Target: a minimum direct gap of 1.672 eV, within 0.040 eV, among 12 crystals that contain tungsten. Each candidate is calculated in turn with LDA in GPAW 26.7.0. Before these calculations, all structures were relaxed using rev-vdW-DF2. The mean atomic mass of every candidate is already known and is listed below.

\begin{tabular}{lrr}
\hline
candidate & structure & mean atomic mass (u) \\
\hline
WSiAs2O8 & Pm & 40.8 \\
WMo3Te4Se4 & Pm & 108.2 \\
WTe2 & P6\_3/mmc & 146.3 \\
WCl2O2 & Pmc2\_1 & 57.3 \\
WMoTe2Se2 & P3m1 & 115.5 \\
WMoO6 & Pmc2\_1 & 47.0 \\
WSeS & P6\_3mc & 98.3 \\
WMoSeS3 & Pm & 75.8 \\
WSe2 & R3m & 113.9 \\
WTeSe & P-6m2 & 130.1 \\
WMoTe2Se2 & Cm & 115.5 \\
WMoTe4 & C2/m & 131.7 \\
\hline
\end{tabular}

As earlier results for crystals that contain tungsten show, a higher mean atomic mass usually means a smaller minimum direct gap. Candidates are chosen with this in mind.

First up is WMoTe4, at 0.927 eV.

With the result too low, the search moves to WMoSeS3, whose mean atomic mass is 75.8 u, a lower value. It yields 1.508 eV.

The next choice follows a straight line through the last two results, which reaches the target at a mean atomic mass near 60.0 u. Nearest remaining is WCl2O2 (57.3 u), with 1.666 eV.

That matches the target of 1.672 eV, and the search ends after three runs.